## Finding the biaxial strain in the (110) plane that gives YSc4N5 (I4/m) the wanted mean nearest-neighbour distance

Goal: find the biaxial strain in the (110) plane at which the mean nearest-neighbour distance of YSc4N5 (I4/m) is 2.2229 Å, give or take 0.0010 Å. The calculations are done with PET-MAD-S 1.6 in UPET 0.3.1. Runs can only be done at the following settings: -2, -1, 0, +1 and +2 %.

The first run, at 0 %, gives 2.2129 Å.

Given that stretching a crystal usually moves its atoms apart, and with the last value too low, the search moves on to +2 %. That run gives 2.2231 Å.

The target of 2.2229 Å is met within the tolerance, and the search ends here.

If we interpolate between the runs, the value would be exactly 2.2229 Å at about +1.96 %.